How the biaxial strain in the (0001) plane controls the band gap of MgGeN2 (P3m1)

The question here is at which biaxial strain in the (0001) plane the band gap of MgGeN2 (P3m1) reaches 0.295 eV, within 0.010 eV, and we answer it with LDA calculations in CP2K 2026.2. Now, runs can be done at -1, -0.5, 0, +0.5 and +1 %, but not at any other setting.

Our opening run at 0 % yields 0.376 eV. We're too high, and we need a second point to see the trend, so we run at +1 %. The result is 0.274 eV. So the target lies between the results at 0 % and +1 %, and the next run goes at +0.5 %, in between. It gives 0.326 eV. Here the search ends without a setting that works. The target of 0.295 eV lies between the results for +0.5 % and +1 %, which are neighbours among the available settings, but neither result is within the tolerance. The closer of the two is +1 %, with 0.274 eV, and a straight line between the two results would reach the target at about +0.80 %.